This section searches 12 crystals of space group Cm for a minimum optical phonon frequency of 89.52 cm⁻¹, with a tolerance of 3.00 cm⁻¹. We compute the minimum optical phonon frequency of one candidate after another with PET-OMAD-S in UPET 0.3.1. The following table gives, for every candidate, the volume per atom known from earlier calculations.

<table>
<tr><th>candidate</th><th>volume per atom (Å³)</th></tr>
<tr><td>TiTa4NbC6</td><td>10.8</td></tr>
<tr><td>Al2GaIn2Sb5</td><td>31.0</td></tr>
<tr><td>Sc4AlInSb6</td><td>33.7</td></tr>
<tr><td>Cu2HgPbSeS3</td><td>22.4</td></tr>
<tr><td>HfSiC2</td><td>12.7</td></tr>
<tr><td>Ta3NbCN3</td><td>13.1</td></tr>
<tr><td>AlIn2BSb4</td><td>28.4</td></tr>
<tr><td>AlGa2In3N6</td><td>13.2</td></tr>
<tr><td>Si4SnC5</td><td>11.3</td></tr>
<tr><td>Al2Ga2SbN3</td><td>16.2</td></tr>
<tr><td>ZnHg3S4</td><td>23.6</td></tr>
<tr><td>In6SbP5</td><td>26.8</td></tr>
</table>

The choice of the next candidate follows a trend seen in earlier results for crystals of space group Cm: a larger volume per atom mostly comes with a lower minimum optical phonon frequency.

We begin with AlIn2BSb4, which gives 26.38 cm⁻¹.

We are below the target and move to Al2Ga2SbN3, whose volume per atom of 16.2 Å³ is smaller. This gives 91.46 cm⁻¹.

Here the result agrees with the target of 89.52 cm⁻¹, which identifies this crystal as the one sought.